**Searching crystals of space group Pm for a wanted Debye temperature**

Suppose we need a Debye temperature of 465.36 K, within 20.00 K, and have 13 crystals of space group Pm to choose from. Using PBEsol in the unnamed plane-wave code, we calculate the Debye temperature of one candidate after another.

Each candidate's volume per atom is known from earlier calculations and is shown below.

| candidate | volume per atom (Å³) |
|---|---|
| MgMnCu4Si2S8 | 18.032 |
| Al4As3P | 22.211 |
| ScIn3N4 | 15.131 |
| SiGe4SnN8 | 12.580 |
| Ni3PtSi4 | 12.604 |
| Si4GeSnN8 | 11.694 |
| Mg4TeS3 | 24.814 |
| LaScBr4Cl2 | 29.090 |
| SiGeSn4N8 | 14.745 |
| Si3Ge2SnN8 | 11.877 |
| Mg8TeSeS6 | 24.103 |
| Ga7BP8 | 18.811 |
| WMoSn2O10 | 16.089 |

In earlier results for crystals of space group Pm, the Debye temperature mostly falls as the volume per atom rises, so a larger volume per atom points to a lower Debye temperature. This guides our choice.

1. The calculation for Si3Ge2SnN8, the first candidate, gives 595.93 K.
2. To come down, we choose WMoSn2O10, whose volume per atom is larger, at 16.089 Å³. Its result is 198.94 K.
3. From the last two results, a linear estimate gives a volume per atom of about 13.262 Å³. We take Ni3PtSi4, the nearest remaining crystal at 12.604 Å³, and get 470.45 K.

That matches 465.36 K closely enough, and we have found our crystal.